## Finding the thickness of a film with (100) faces for a target mean nearest-neighbour distance in Al2GaInN4 (I-4)

The workflow varies the thickness of a film with (100) faces for Al2GaInN4 (I-4). It stops when the calculated mean nearest-neighbour distance is within 0.01 Å of 1.81 Å. All runs use PBEsol in the unnamed code. Runs are possible only at the following settings: 4.6, 6.8, 9.1 and 11.4 Å.

At 11.4 Å, the first run gives 1.88 Å. An extreme setting was used first. Its result is too high. This leaves the settings on one side only. The workflow selects 6.8 Å from them and obtains 1.86 Å.

More change in the same direction is needed. The next run uses 4.6 Å. It yields 1.81 Å. This value lies within the tolerance. The search is complete after three runs.